## Picking out one of the crystals of space group Fmmm with a given density of states near the Fermi level

Which of these 9 crystals of space group Fmmm has a density of states near the Fermi level of 0.773 states/eV per atom, give or take 0.010 states/eV per atom? We go through them one by one, computing the density of states near the Fermi level with PW91 in FLEUR MaX-R8.1. Before any of this, the structures had been relaxed with a different method, PBE.

To guide the choice, this is the mean atomic mass of every candidate, already known:

```
candidate  mean atomic mass (u)
GeSn                      95.67
TaW2                     182.88
Fe2Co                     56.87
FeNiB                     41.78
FePtB                     87.25
FeCoB                     41.86
WMo2                     125.25
NbMo2                     94.94
MnFeB                     40.53
```

For crystals of space group Fmmm, earlier results show that the mean atomic mass and the density of states near the Fermi level mostly move in opposite directions, with a higher mean atomic mass going along with a lower density of states near the Fermi level, and that guides the search.

1. Our first pick is WMo2. It comes out at 0.556 states/eV per atom.
2. The value is too low. The next choice is therefore FePtB, which has a lower mean atomic mass of 87.25 u, and its result is 0.620 states/eV per atom.
3. We're below the target, so we pick FeCoB, whose mean atomic mass of 41.86 u is lower. That gives 0.775 states/eV per atom.

With that result, close to 0.773 states/eV per atom, this crystal is the one the search was looking for.